**Finding the biaxial strain in the (100) plane at which GeO2 (rutile) has a given density**

Exercise: at which biaxial strain in the (100) plane does the density of GeO2 (rutile) reach 5.882 g/cm³, within 0.008 g/cm³? We answer this with calculations using PBE in VASP. Only the following settings can be computed: -1, 0, +1 and +2 %.

The first setting is 0 %. The value there is 5.938 g/cm³. We have a value that is too high. It is known that stretching a crystal usually lowers its density. This points to +1 % as the next setting. That run gives 5.885 g/cm³. The target of 5.882 g/cm³ is reached within the tolerance. The search ends after two runs.